Question: which of 13 crystals that contain tin has a maximum zone-centre phonon frequency without LO shift of 217.55 cm⁻¹, within 20.00 cm⁻¹? The maximum zone-centre phonon frequency without LO shift is calculated one candidate at a time with PBEsol in VASP. Each candidate's bulk modulus is already known from earlier calculations, as listed below.

<table>
<tr><th>candidate</th><th>structure</th><th>bulk modulus (GPa)</th></tr>
<tr><td>CuAuSn2</td><td>P-3m1</td><td>92</td></tr>
<tr><td>Mg3Sn</td><td>P6_3/mmc</td><td>44</td></tr>
<tr><td>HfPdSn</td><td>half-Heusler</td><td>138</td></tr>
<tr><td>MgScGaSnN4</td><td>Pm</td><td>142</td></tr>
<tr><td>TiSnC2</td><td>P-4m2</td><td>149</td></tr>
<tr><td>ZnSnS2</td><td>Pm</td><td>45</td></tr>
<tr><td>ZnSnSe2</td><td>Pm</td><td>35</td></tr>
<tr><td>CdSnTeSe</td><td>Pmm2</td><td>37</td></tr>
<tr><td>HfGe2SnO8</td><td>Cmm2</td><td>214</td></tr>
<tr><td>Zn3Sn</td><td>Cu3Au type</td><td>68</td></tr>
<tr><td>Si3Sn5</td><td>P-43m</td><td>55</td></tr>
<tr><td>LiAg2Sn</td><td>Heusler</td><td>75</td></tr>
<tr><td>Be2GeSnAs4</td><td>I-4</td><td>71</td></tr>
</table>

In earlier results for crystals that contain tin, bulk modulus and maximum zone-centre phonon frequency without LO shift mostly rise together: a higher bulk modulus goes with a higher maximum zone-centre phonon frequency without LO shift. The next candidate is chosen on that basis. Run 1, TiSnC2: 652.45 cm⁻¹. The result is too high. Moving to a lower bulk modulus, Mg3Sn at 44 GPa gives 251.28 cm⁻¹. A straight line through the last two results puts the target at a bulk modulus of about 35 GPa. Nearest remaining: ZnSnSe2 (35 GPa), which gives 210.17 cm⁻¹. This crystal is the one that was looked for, and the search ends.